Looking through crystals of space group Cm for the right formation energy

We have 16 crystals of space group Cm and want one whose formation energy is −0.4496 eV/atom, give or take 0.0400 eV/atom. The formation energy is calculated with PET-OMat-S+D3(BJ) in UPET, one candidate at a time.

For each candidate, the mean nearest-neighbour distance is known from calculations done before. The values are:

```
candidate      mean nearest-neighbour distance (Å)
BiSbTe2S                                     2.904
W2MoS6                                       2.403
Sn4Se5S3                                     2.648
InBi2SbTe4Se2                                2.930
W2Mo2SeS7                                    2.412
Al3Ga2InSe4S2                                2.417
Cd4Te3S                                      2.686
AlGaIn3AsP4                                  2.427
InBi2SbTeSe5                                 2.818
Cd5PbTeS5                                    2.576
Si2AsP                                       2.300
GaAlSb2                                      2.657
Ga4Se3S                                      2.426
YSc5GaN7                                     2.197
Al8Te2Se3S3                                  2.431
Ga5As4P                                      2.421
```

We lean on earlier results for crystals of space group Cm, in which a larger mean nearest-neighbour distance mostly goes together with a higher formation energy.

First up is Ga4Se3S, with a formation energy of −0.5932 eV/atom.

To bring the value up to the target, we chose a crystal with a larger mean nearest-neighbour distance, namely Al8Te2Se3S3 at 2.431 Å. The result is −0.6202 eV/atom.

With Al8Te2Se3S3, the value went the wrong way. So the mean nearest-neighbour distance is only part of the picture, and we continue. Since we fell short, the next candidate is Cd5PbTeS5, whose mean nearest-neighbour distance is larger at 2.576 Å. It comes out at −0.5544 eV/atom.

The straight line through the last two results reaches the target at a mean nearest-neighbour distance of about 2.807 Å, so InBi2SbTeSe5, with 2.818 Å, is next. It comes out at −0.3520 eV/atom.

A linear estimate from the last two results points to a mean nearest-neighbour distance near 2.701 Å. The nearest remaining candidate is Cd4Te3S (2.686 Å), which gives −0.4093 eV/atom.

From the last two points, a straight line suggests a mean nearest-neighbour distance of about 2.593 Å. We picked Sn4Se5S3, the closest remaining candidate at 2.648 Å, and got −0.4354 eV/atom.

That matches the target of −0.4496 eV/atom, so this crystal is our answer and the search is done.